**On finding a specified shear modulus among crystals that contain bismuth**

The target is a shear modulus of 17.0 GPa, with a tolerance of 1.0 GPa, and the candidates are 11 crystals that contain bismuth. Their shear modulus is calculated individually with MACE-MPA-0 in MACE 0.3.16. Earlier calculations provide the volume per atom for all candidates. These values are collected below.

```
candidate      structure  volume per atom (Å³)
PdPt3BiSb7            R3                 23.94
K2La2BiSb           Imm2                 36.34
Zr2InBiTe2         P-4m2                 25.35
In12BiSb4AsP6         Cm                 30.87
K2AgBi              Cmcm                 36.64
Al2Ga3Bi2As3         R3m                 27.60
K4AgAuBi2           C2/m                 36.41
K2Ca2BiAs           P4mm                 36.46
MgBi2O6          P-42_1m                 13.82
GaBiO3              C2/m                 14.96
AlInBi2            P-4m2                 36.19
```

The selection relies on a trend found earlier for crystals that contain bismuth: a larger volume per atom mostly accompanies a lower shear modulus.

1. K4AgAuBi2 is calculated first and gives 8.4 GPa.
2. Too low a result calls for a smaller volume per atom. The candidate In12BiSb4AsP6, at 30.87 Å³, gives 17.5 GPa.

The crystal sought has thereby been found, after two runs in total.